The aim is to find, among 8 crystals of space group I-42d that contain phosphorus, one with an extinction coefficient at 589 nm of 1.415, to within 0.100. The extinction coefficient at 589 nm is calculated with PBEsol in VASP 6.6.1, one candidate at a time.

Earlier calculations give the following band gap for each candidate.

```
candidate  band gap (eV)
MgSiP2             1.146
MgPbP2             0.417
BeGeP2             0.743
GePbP2             0.000
ZnSnP2             0.817
CuGeP2             0.000
GeSnP2             0.000
MgGeP2             1.292
```

Earlier results for crystals of space group I-42d that contain phosphorus show that those with a larger band gap mostly have a lower extinction coefficient at 589 nm, which guides the choice.

Starting with MgSiP2, the calculated extinction coefficient at 589 nm is 0.047. Below target. Next is BeGeP2, whose band gap is smaller, at 0.743 eV. It returns 0.122. The last result is too low, so a crystal with a smaller band gap comes next: MgPbP2, at 0.417 eV. It gives 1.471. The result is close enough to the target, and the search among crystals stops here.